## Search among crystals of space group F-43m that contain tin for a given Fermi velocity

This experiment searches 11 crystals of space group F-43m that contain tin for a Fermi velocity of 8.438 ×10⁵ m/s, with a tolerance of 0.200 ×10⁵ m/s. The Fermi velocity of each candidate is obtained separately with r2SCAN in VASP. Geometries were taken from a prior relaxation with PBE. The candidates with their known mean atomic mass are as follows.

```
candidate  mean atomic mass (u)
Au2PdSn                   154.8
CuAgPdSn                   99.1
NiCu2Sn                    76.1
NiAu2Sn                   142.8
MnAlNiSn                   64.8
MnCoNiSn                   72.8
NiCuAgSn                   87.2
AgAu2Sn                   155.1
InAu2Sn                   156.9
CuAgPtSn                  121.3
CuAgAuSn                  121.8
```

Among crystals of space group F-43m that contain tin, earlier calculations indicate that a higher mean atomic mass usually goes with a higher Fermi velocity, and the search is guided accordingly. First to be calculated is MnCoNiSn, with 7.392 ×10⁵ m/s. Below target. Next: NiCuAgSn, higher mean atomic mass (87.2 u). Result: 8.563 ×10⁵ m/s. This is the crystal that was sought, and the search ends.